The task was to find, by calculation with rigid-ion Morse in LAMMPS, the biaxial strain in the (0001) plane at which Al2O3 (R-3c) has a strain normal to the plane of -0.6 % within 0.1 %. I should say that runs are possible at -2, -1, +1 and +2 % and at nothing in between.

The first run, at -1 %, gave 0.6 %.

The value so far is too high. Since a crystal that is stretched in a plane usually gets thinner across it, the next setting belongs on the side that corrects this, so I tried +1 %, which gives -0.6 %.

That meets the target within the tolerance, so there was no need to go further. In all, the search used two runs.